# Tuning the electron affinity of ZnHgSe2 (R3m) through the thickness of a film with (11-20) faces

The question addressed by these HSE06 calculations in VASP is at which thickness of a film with (11-20) faces the electron affinity of ZnHgSe2 (R3m) equals 4.18 eV, within a tolerance of 0.03 eV. The crystal structures used here had been relaxed beforehand with r2SCAN. Only the settings 4.1, 6.2, 8.3 and 10.4 Å were available for the runs.

At 6.2 Å, the first calculation gives a value of 4.05 eV. To learn which way the value moves, a second run is made at 4.1 Å, since the result so far is too low. This run gives 3.66 eV.

The direction of the last step was wrong. Going to 10.4 Å, on the other side, gives 4.31 eV. Since the results at 6.2 Å and 10.4 Å bracket the target, 8.3 Å is tried next and yields 4.19 eV. This meets the target of 4.18 eV within the tolerance, so the search stops after four runs.

Each run mentioned above appears in the table that follows, in the order in which it was performed.

| thickness (Å) | electron affinity (eV) |
|---|---|
| 6.2 | 4.05 |
| 4.1 | 3.66 |
| 10.4 | 4.31 |
| 8.3 | 4.19 |